Finding the biaxial strain in the (001) plane at which BaMoO4 (I4_1/a) reaches a target density

Calculations with r2SCAN in VASP are used to determine the biaxial strain in the (001) plane at which the density of BaMoO4 (I4_1/a) equals 5.05 g/cm³, within a tolerance of 0.01 g/cm³. Runs are available at -3, -1.5, 0, +1.5 and +3 % and at no other settings.

The first run, at 0 %, gives 4.91 g/cm³. The value obtained so far is too low. Since stretching a crystal usually lowers its density, the next run uses -1.5 %, which gives 4.98 g/cm³.

The last two runs suggest, by a linear estimate, a setting of about -3.0 %. The closest one available is -3 %, and it yields 5.05 g/cm³. The result falls within the tolerance, and the search stops after three runs.